Searching crystals of three elements for a chosen longitudinal speed of sound

To find which of 15 crystals of three elements reaches a longitudinal speed of sound of 6.85 km/s, to within 0.20 km/s, the candidates go through r2SCAN calculations in VASP one at a time.

Earlier calculations give the volume per atom of each candidate, as listed below.

```
candidate,volume per atom (Å³)
NbWC2 (P4/mmm),10.87
Al2GaAs3 (I-4m2),22.84
CsPbI3 (P4/mbm),49.49
Cs2PtF6 (Fm-3m),20.33
Y2HfB6 (R-3m),11.32
NiCuO2 (Pmmm),10.28
HgCdSe2 (R3m),29.30
K3SF (Pm-3m),25.27
K4SeS (P4/mmm),35.80
Al3As2N (I-4m2),17.71
MgAgF3 (cubic perovskite),11.88
Si3GeO8 (Pmmm),8.18
LaAlHg2 (Heusler),24.44
Al3GaRu2 (C2),13.76
Ca3SiS (Imma),28.49
```

A pattern from earlier results for crystals of three elements helps here: those whose volume per atom is larger mostly have a longitudinal speed of sound that is lower. The search starts with Y2HfB6, whose longitudinal speed of sound turns out to be 8.07 km/s. The result lies above the target. We move to a crystal with a larger volume per atom, Al3As2N (17.71 Å³), and get 6.79 km/s. Al3As2N gives 6.79 km/s, close enough to 6.85 km/s, and the search is complete after two runs.